This search goes through 11 crystals of four elements until one reaches a band gap of 6.540 eV within 0.200 eV. Calculations use HSE06@PBE in GPAW 26.7.0, one candidate at a time. Structures come from an earlier relaxation with LDA.

For all candidates, the mean atomic mass is known in advance:

```
candidate    structure  mean atomic mass (u)
Mg2SiGeO6           R3                    25
ZrSiGe2O8         Imm2                    33
TaPb2BiO6        Fm-3m                    90
SrZr2PbO6         Pmm2                    57
Cd2HgSeS2           Cm                    95
Ba4ZrHf3O12      Im-3m                    68
NaAg2SbS4        I-42m                    61
AlGaInAs3       Pmn2_1                    73
LaYAl2O6         P-3m1                    38
Al2GaInSe6          R3                    71
TaInPb2O6       P4/mmm                    81
```

In earlier results for crystals of four elements, the band gap is mostly smaller where the mean atomic mass is higher. The search relies on this within these crystals. Starting with Cd2HgSeS2, we obtain a band gap of 1.281 eV. Below the target, so the search turns to a lower mean atomic mass. ZrSiGe2O8, at 33 u, yields 4.340 eV. The result is below the target. We move to a lower mean atomic mass and try Mg2SiGeO6 (25 u), which gives 6.876 eV. Status: no hit. The results collected so far and the search rule narrow the mean atomic mass of the wanted crystal to between 25 u and 33 u. None of the candidates not yet run lies inside this window. The closest value was 6.876 eV, for Mg2SiGeO6.